### Target effective electron mass in crystals that contain phosphorus

The search looks among 11 crystals that contain phosphorus for one with an effective electron mass of 0.45 mₑ ± 0.02 mₑ. Candidates are calculated one by one with PBEsol in the unnamed plane-wave code. For each candidate, the minimum direct gap is known from earlier calculations:

| candidate | structure | minimum direct gap (eV) |
|---|---|---|
| Ca3BPO3 | P6_3/mmc | 2.49 |
| Sr3P2O8 | R-3m | 5.76 |
| GaIn2AsP2 | Cc | 0.49 |
| OsP2 | Pnnm | 1.12 |
| LiPSO | P3m1 | 1.63 |
| AlGa2In3P6 | C222 | 1.15 |
| B3SbAsP | Cm | 0.98 |
| Ga3In4AsP6 | Cm | 0.73 |
| Ag3PS4 | I-42m | 1.17 |
| Al5Sb3P2 | R3m | 0.31 |
| Al5In2Sb4AsP2 | Cm | 0.56 |

The search draws on a trend seen earlier for crystals that contain phosphorus: a larger minimum direct gap mostly comes with a larger effective electron mass.

1. The search begins with Al5In2Sb4AsP2, which gives 0.10 mₑ.
2. The result falls short of the target. Moving to a larger minimum direct gap, we take LiPSO (1.63 eV), which gives 0.33 mₑ.
3. Joining the last two results by a straight line gives a minimum direct gap of roughly 2.19 eV. Among those left, Ca3BPO3 is nearest at 2.49 eV. It yields 0.31 mₑ.
4. The result for Ca3BPO3 moved away from the target, against the rule of thumb, so the minimum direct gap is not all that counts. The search continues. Since the value is below the target, the next candidate has a larger minimum direct gap: Sr3P2O8 at 5.76 eV, giving 0.44 mₑ.

This value matches the target of 0.45 mₑ within the tolerance, so the search ends with this crystal.